Target minimum direct gap within crystals of four elements

The target is a minimum direct gap of 6.31 eV, within 0.20 eV. The candidates are 9 crystals of four elements. One candidate at a time is calculated with PBE0 in VASP 6.6.1. The structures used here come from an earlier relaxation with PBE. The table gives the known mean atomic mass for every candidate.

```
candidate   structure  mean atomic mass (u)
GaInAsP          Pmm2                 72.61
ZnHgTeS           R3m                106.41
Na3VH6O7           R3                 14.00
CdSi2PbO7          C2                 44.34
CsBa2PCl2       P-6m2                 84.91
Ca2TaAlO6      P4/mmm                 38.41
CdSnPb4Te6      P-3m1                152.13
YAl2InO6          R32                 35.37
BaSrHf2O6      P4/mmm                 67.79
```

This search draws on earlier results for crystals of four elements. In those, the minimum direct gap was mostly smaller when the mean atomic mass was higher. The next candidate is chosen accordingly.

The calculation for Ca2TaAlO6 comes first. Its minimum direct gap is 4.32 eV. This is below the target. The next candidate should have a lower mean atomic mass. The choice is Na3VH6O7 (14.00 u), which gives 6.32 eV. This crystal meets the target of 6.31 eV. The search ends here.